Searching among crystals that contain gallium for a crystal with a given band gap

I search 12 crystals that contain gallium for a band gap of 3.55 eV, allowing 0.20 eV. One candidate at a time, I compute the band gap with HSE06@PBE in GPAW. I took the crystal structures from earlier relaxations with PBEsol. The mean atomic mass of each candidate is already known and listed below.

```
candidate     structure  mean atomic mass (u)
AlGa2InO6         P-3m1                 37.72
AlGa2AsP2         I-4m2                 50.55
Li3GaN2        I4_1/amd                 19.76
Al7GaN8            Cmmm                 23.17
YAl2Ga4InN8          Pm                 40.54
Cs2LiGaH4F2        C2/m                 38.45
AlGa7Sb8           P3m1                 93.07
Al4Ga2Sb3As3         Cm                 69.79
CaLiGaP2          I-4m2                 35.74
BaGa2Si2O8          P-3                 35.46
Ga2O3              Cmcm                 37.49
Ga3SbAsP           Imm2                 72.80
```

I choose using a trend from earlier results for crystals that contain gallium: where the mean atomic mass is higher, the band gap is mostly smaller. The first candidate is AlGa2AsP2. Its band gap is 2.10 eV. To bring the value up I need a lower mean atomic mass, so I calculate BaGa2Si2O8 (35.46 u) and find 6.10 eV. A linear estimate from the last two results gives a mean atomic mass of about 45.08 u. The closest remaining candidate is YAl2Ga4InN8 (40.54 u), which yields 2.63 eV. A straight line through the last two results puts the target at a mean atomic mass of about 39.19 u. Of the crystals left, Cs2LiGaH4F2 comes nearest (38.45 u), and it gives 3.55 eV. That matches the target of 3.55 eV within the tolerance, so I stop here.